Candidates are taken from 11 films with (110) faces and calculated one by one with the unnamed plane-wave code at the LDA level, until one has a surface energy within 0.050 J/m² of 0.372 J/m².

Values of the mean nearest-neighbour distance, known from earlier calculations, are:

```
candidate,crystal structure,film,mean nearest-neighbour distance (Å)
MnZnS2(110),P4/mmm,7.3 Å,2.4175
NiPtSi2(110),Pmc2_1,8.8 Å,2.2782
GaSb(110),zinc blende,8.6 Å,2.6081
Au(110),fcc,11.4 Å,2.7885
TiO2(110),rutile,6.4 Å,1.8310
InSb(110),zinc blende,18.2 Å,2.7842
NiSiAs(110),half-Heusler,5.9 Å,2.3254
K3Sb(110),Fm-3m,8.7 Å,3.3830
Al2CoNi(110),P4/mmm,9.9 Å,2.3920
In4Se3(110),Pnnm,9.3 Å,2.6982
Li2SiO3(110),Cmc2_1,13.7 Å,1.6829
```

Among films with (110) faces, a larger mean nearest-neighbour distance has mostly gone with a lower surface energy in earlier results, and the search uses this.

Candidate 1: MnZnS2(110), result 0.606 J/m². Since the value is above the target, GaSb(110) is chosen for its larger mean nearest-neighbour distance (2.6081 Å). Result: 0.641 J/m². For GaSb(110), the deviation from the target increased despite the trend in mean nearest-neighbour distance. The rule of thumb does not hold in every case. Since the value is above the target, Au(110) is chosen for its larger mean nearest-neighbour distance (2.7885 Å). Result: 1.451 J/m². Au(110) does not follow the rule of thumb: its result lies further from the target. Mean nearest-neighbour distance alone does not determine the outcome. Since the value is above the target, K3Sb(110) is chosen for its larger mean nearest-neighbour distance (3.3830 Å). Result: 0.359 J/m². The result matches 0.372 J/m², so this crystal is the one sought. The search ends after four runs.